### Matching a wanted strain normal to the plane for MgZnGa4O8 (F-43m) by adjusting the biaxial strain in the (110) plane

For MgZnGa4O8 (F-43m), which biaxial strain in the (110) plane brings the strain normal to the plane to 0.87 %, within 0.20 %? Each trial is a GFN1-xTB calculation in tblite. The available settings are -2.4, -1.2, +1.2 and +2.4 %. There are no runs at any other setting.

At +1.2 %, the result is -0.94 %. We know that a crystal that is stretched in a plane usually gets thinner across it. With the current value too low, that points to -1.2 %, and the run there gives 0.98 %. That is within the tolerance, so the search stops here. If we interpolate between runs, the value 0.87 % falls at about -1.06 %.